## On the net spin moment per atom of films that contain rhodium and the search for a target value

To identify which of 9 films that contain rhodium has a net spin moment per atom of 2.18 μB within 0.05 μB, we compute the net spin moment per atom of individual candidates sequentially with PBE in GPAW. For each candidate, the density of states near the Fermi level has been determined in earlier calculations. These values are collected below.

```
candidate	crystal structure	film	DOS within 0.2 eV of the Fermi level (states/eV per atom)
Fe2CoRh(001)	Cmcm	4.1 Å	0.69
Fe2RhRu(110)	–	8 Å, Rh at the surface	1.48
CuRh2(101)	I4/mcm	7.3 Å	1.60
CoRhAs(010)	Pnma	3.8 Å	1.25
FeRh2(001)	–	12 Å, Fe at the surface	1.55
Co2Rh(11-20)	CdI2 type	6.5 Å	1.33
Co4Rh(10-10)	–	11 Å, Rh at the surface	1.01
Co2RhRu(110)	P4/mmm	7.4 Å	1.69
CoRh2(11-20)	–	8 Å, Co at the surface	1.84
```

As earlier results for films that contain rhodium show, candidates whose density of states near the Fermi level is higher usually have a net spin moment per atom that is smaller. The search is steered by this trend. We begin with Co4Rh(10-10), for which the net spin moment per atom comes out as 1.52 μB. The value lies below the target. The next candidate, Fe2CoRh(001), has a lower density of states near the Fermi level of 0.69 states/eV per atom and gives 2.19 μB. This crystal is therefore the one sought, and the search ends after two runs.